A target ionisation energy among films with (100) faces

Using PBEsol in VASP 6.6.1, we calculate the ionisation energy of 11 films with (100) faces one at a time until one lies within 0.1 eV of 5.4 eV. Previous calculations provide the mean nearest-neighbour distance of each candidate. The table lists them.

| candidate | crystal structure | film | mean nearest-neighbour distance (Å) |
|---|---|---|---|
| Ag3PS4(100) | Pmn2_1 | 15.1 Å | 2.21 |
| MgZnHgTe3(100) | Imm2 | 6.7 Å | 2.69 |
| Ga3In2Sb5(100) | Imm2 | 8.9 Å | 2.68 |
| BaMgSi(100) | P4/nmm | 4.6 Å | 2.83 |
| MgZnCdO3(100) | Imm2 | 5.0 Å | 1.95 |
| AgAuS(100) | Cmcm | 6.7 Å | 2.40 |
| GaInN2(100) | Pmn2_1 | 6.7 Å | 1.94 |
| Ta2O5(100) | Pmmn | 3.8 Å | 1.88 |
| GeSnO4(100) | P-42_1m | 6.9 Å | 1.89 |
| Sb2PClO(100) | P4/nmm | 7.8 Å | 2.39 |
| Pb3TeSeS(100) | I4mm | 8.7 Å | 2.87 |

Earlier results for films with (100) faces suggest a rule. Those with a larger mean nearest-neighbour distance mostly show a lower ionisation energy, and this steers the choice.

We start with BaMgSi(100) and obtain an ionisation energy of 2.0 eV.

The result falls short of the target. We pick a crystal with a smaller mean nearest-neighbour distance, GaInN2(100) at 1.94 Å, and obtain 5.6 eV.

The last two results, joined by a straight line, point to a mean nearest-neighbour distance near 1.99 Å. Running MgZnCdO3(100), whose mean nearest-neighbour distance of 1.95 Å is the nearest among those left, gives 5.4 eV.

The result matches the target of 5.4 eV, so this is the crystal sought. The search ends after three runs.